Exercise: choosing from crystals that contain indium by maximum zone-centre phonon frequency without LO shift

The target was a maximum zone-centre phonon frequency without LO shift of 294.89 cm⁻¹, with a tolerance of 20.00 cm⁻¹, and the candidates were 11 crystals that contain indium. Each run used r2SCAN+rVV10 in the unnamed code and covered a single candidate. From earlier calculations, the mean nearest-neighbour distance was available for all candidates, as shown here.

| candidate | structure | mean nearest-neighbour distance (Å) |
|---|---|---|
| In2PN | Pmc2_1 | 2.27 |
| GaInSe2 | P6_3mc | 2.55 |
| InS | R3m | 2.52 |
| GaInSb2 | P3m1 | 2.70 |
| Ga3InSe4 | P3m1 | 2.50 |
| GaIn2Sb2As | P3m1 | 2.65 |
| AlInCu2O4 | P-3m1 | 1.89 |
| AlIn2P3 | P3m1 | 2.45 |
| InTe | P6_3/mmc | 2.81 |
| InSe | P-6m2 | 2.64 |
| AlInBN3 | P3m1 | 1.75 |

For crystals that contain indium, earlier results indicated that a larger mean nearest-neighbour distance mostly went with a lower maximum zone-centre phonon frequency without LO shift. We used this to choose among the candidates.

We began with AlIn2P3 and obtained 437.10 cm⁻¹. Being too high, the result led to the choice of InSe, a crystal with a larger mean nearest-neighbour distance of 2.64 Å, which yielded 228.47 cm⁻¹. From the last two results, a linear estimate gave a mean nearest-neighbour distance of about 2.58 Å. Of those not yet calculated, GaInSe2 was nearest at 2.55 Å. It gave 270.18 cm⁻¹. The linear estimate from the last two runs was a mean nearest-neighbour distance of about 2.50 Å. Among the crystals left, Ga3InSe4, at 2.50 Å, was nearest, and its calculation gave 303.37 cm⁻¹. This crystal met the target within the tolerance, and the search ended after four runs.